The aim of this search is an ionisation energy of 5.8 eV within 0.1 eV among 11 films that contain gallium. The ionisation energy of each candidate was calculated individually with PBEsol in VASP 6.6.1. The mean nearest-neighbour distance of each candidate is known from earlier calculations and is listed below.

| candidate | crystal structure | film | mean nearest-neighbour distance (Å) |
|---|---|---|---|
| Al3Ga2P5(010) | Cm | 3.9 Å | 2.29 |
| Ga5As2P3(11-20) | R3m | 7.8 Å | 2.36 |
| AlGa2P2N(11-20) | P3m1 | 3.6 Å | 2.07 |
| AlGaInAs3(11-20) | P3m1 | 6.2 Å | 2.48 |
| GaInS3(10-10) | R32 | 7.3 Å | 2.35 |
| Al2GaInSb2P2(010) | Cm | 4.1 Å | 2.41 |
| GaIn4P5(100) | Imm2 | 4.1 Å | 2.41 |
| Ga2AsP(11-20) | R3m | 5.9 Å | 2.37 |
| GaNO4(100) | I-4 | 6.8 Å | 1.43 |
| Al3Ga2AsP4(010) | Cm | 7.8 Å | 2.34 |
| Al2GaSb3(11-20) | P3m1 | 4.3 Å | 2.62 |

To choose among the candidates, I relied on earlier results for films that contain gallium: in these, the ionisation energy is mostly lower where the mean nearest-neighbour distance is larger. For the first candidate, AlGaInAs3(11-20), the calculation gives 5.1 eV. Because this is too low, I picked Al3Ga2P5(010) next, with a smaller mean nearest-neighbour distance (2.29 Å). The calculation yields 5.9 eV. That is within the tolerance of the target, and I stopped the search at this crystal.